Searching crystals that contain palladium for a given density

Task: search 15 crystals that contain palladium for a density of 8.53 g/cm³ within 0.40 g/cm³, running PBEsol in VASP for one candidate at a time. Each candidate's mean atomic mass is available from the start:

| candidate | structure | mean atomic mass (u) |
|---|---|---|
| Fe2Pd5Pt | P4/mmm | 104.86 |
| MnCoNi3Pd3 | P-4m2 | 76.15 |
| ScZrPd4 | F-43m | 93.64 |
| Cs2PdBr3Cl | Amm2 | 92.49 |
| Cs2PdCl4 | P4/mmm | 73.43 |
| FePd3 | P4/mmm | 93.78 |
| Cu4AuPd3 | Pmm2 | 96.30 |
| Ni3Pd | Imm2 | 70.62 |
| Fe3PdB2 | Fmm2 | 49.26 |
| PdPt3Te7Se | P1 | 138.65 |
| PdPtGe | Amm2 | 124.71 |
| PdIr5 | P-3m1 | 177.92 |
| YbPd4Pt | Cmmm | 132.30 |
| CoPd | Pmmn | 82.68 |
| TiCdPd2 | P4/mmm | 93.28 |

Earlier results for crystals that contain palladium show that a higher mean atomic mass mostly goes with a higher density. This guides the choice.

We start with CoPd: 10.83 g/cm³. To bring the value down, we choose a lower mean atomic mass. Ni3Pd has 70.62 u and gives 10.11 g/cm³. Since the value is too high, Fe3PdB2 follows, its mean atomic mass being lower at 49.26 u. It yields 8.59 g/cm³. This crystal meets the tolerance and ends the search.